The share of Cs replaced by Rb at which the band gap of CsO (Immm) reaches 1.735 eV, within 0.006 eV, was sought by calculations at the PBEsol level with VASP 6.6.1. No runs can be carried out except at 0, 16.7, 50, 83.3 and 100 %.

Initially, 100 % was used, and 1.827 eV was obtained. A value above the target was obtained in the first run, which used a setting at one end of the range. The search is therefore continued on the one remaining side, with 83.3 %. The result is 1.786 eV. The last two results, joined by a straight line, place the target at about 63 %. At 50 %, the nearest setting available, 1.732 eV was obtained. The target of 1.735 eV is thus met within the tolerance, and the search is ended after three runs.